### Screening of crystals of three elements for a target cohesive energy

From a set of 9 crystals of three elements, a crystal with a cohesive energy of 1.97 eV/atom, within 0.09 eV/atom, is to be found by successive RPA@HF calculations with VASP. The geometries used here were obtained from an earlier relaxation with r2SCAN+D3(BJ).

The candidates are listed below together with their known mean atomic masses.

```
candidate  structure  mean atomic mass (u)
SiSeS           P2/m                    46
PTeI            P3m1                    95
SeCO             R3m                    36
AsTeI           P3m1                   110
SnSeS           P2/m                    77
CSO              R3m                    20
TeCO             R3m                    52
BiTeI           P3m1                   154
SbTeI           P3m1                   125
```

The choice of candidates is guided by earlier results for crystals of three elements, in which those with a higher mean atomic mass mostly show a lower cohesive energy. For SnSeS, chosen as the starting candidate, the cohesive energy is found to be 2.99 eV/atom. Since this result is too high, a crystal with a higher mean atomic mass is selected next: SbTeI, with 125 u, which gives 1.91 eV/atom. The target of 1.97 eV/atom is met by SbTeI, for which 1.91 eV/atom is obtained after two runs.